The question is at which pressure the mean nearest-neighbour distance of Zr2HfTiO8 (P-42m) reaches 1.984 Å, within 0.001 Å. Calculations with PBEsol in GPAW answer it. No settings other than 0, 2.5, 5, 7.5 and 10 GPa were accessible to the calculations.

Starting at 0 GPa, the result is 1.992 Å. The value so far is too high. Since pressure usually brings the atoms closer together, the next setting is 5 GPa, which gives 1.984 Å. With this value inside the tolerance, no further runs are needed.